The pressure at which the volume per atom of LiHgB2C2 (P-3m1) reaches 10.03 Å³ within 0.04 Å³ is sought. It is determined by PBE+D3(BJ) calculations with VASP 6.6.1. Only 0, 2, 4, 6 and 8 GPa are supported as settings for new runs.

A first run is made at 0 GPa, giving 10.26 Å³. It is known that pressure lowers the volume per atom. With the current value too high, 2 GPa was therefore chosen next, and 10.01 Å³ was obtained. The target of 10.03 Å³ is thus met within the tolerance, and the search is concluded after two runs.